The thickness of a film with (11-20) faces required for a given surface energy of Nb2CN (R-3m)

For Nb2CN (R-3m), the thickness of a film with (11-20) faces is sought at which the surface energy equals 2.23 J/m², within 0.02 J/m². Calculations with MACE-MPA-0, carried out in MACE 0.3.16, provide the answer. Only the settings 4.7, 6.3, 7.8 and 9.4 Å are accessible to calculation.

At 9.4 Å, the starting point, the result is 2.08 J/m². The next run uses 7.8 Å and gives 2.13 J/m². It was chosen because the first run, at a setting at one end of the range, had given a value that was too low, which left only settings on one side. Although the change moved toward the target, it fell short, so the search proceeds further, to 4.7 Å. The result there is 2.46 J/m². The target is bracketed by the runs at 4.7 Å and 7.8 Å. A run at the intermediate setting 6.3 Å yields 2.23 J/m². This result agrees with the target of 2.23 J/m² within the tolerance, and the search ends after four runs.